The task: among 11 crystals of space group P4/mmm, find one with a minimum direct gap of 3.6 eV, give or take 0.1 eV. Each candidate is calculated separately with HSE06@PBE, using GPAW. A relaxation with r2SCAN provided the crystal structures for these calculations.

We already know the mean atomic mass of every candidate, as listed below.

```json
[
  {"candidate": "Sr3Zr2SnO9", "mean atomic mass (u)": 47},
  {"candidate": "CsRbSn2Br6", "mean atomic mass (u)": 94},
  {"candidate": "HfSnSO2", "mean atomic mass (u)": 72},
  {"candidate": "KHf2BiO6", "mean atomic mass (u)": 70},
  {"candidate": "BaSr2Sn3O9", "mean atomic mass (u)": 54},
  {"candidate": "BaZrAl2O6", "mean atomic mass (u)": 38},
  {"candidate": "SrZrAl2O6", "mean atomic mass (u)": 33},
  {"candidate": "Ba2TaAlO6", "mean atomic mass (u)": 58},
  {"candidate": "SrCaSn2O6", "mean atomic mass (u)": 46},
  {"candidate": "BaHf2SnO6", "mean atomic mass (u)": 71},
  {"candidate": "CsPbICl2", "mean atomic mass (u)": 108}
]
```

Among crystals of space group P4/mmm, a higher mean atomic mass has mostly gone with a smaller minimum direct gap in earlier results, which tells us where to look.

Our first calculation is for SrCaSn2O6, and it gives a minimum direct gap of 4.2 eV. That's above the target. Next is Ba2TaAlO6, whose mean atomic mass is higher at 58 u, and it gives 3.2 eV. From the last two results, a straight line points to a mean atomic mass of about 53 u. Among those left, BaSr2Sn3O9 is closest with 54 u. The calculation gives 3.6 eV. This crystal meets the target, and we have found it after three runs.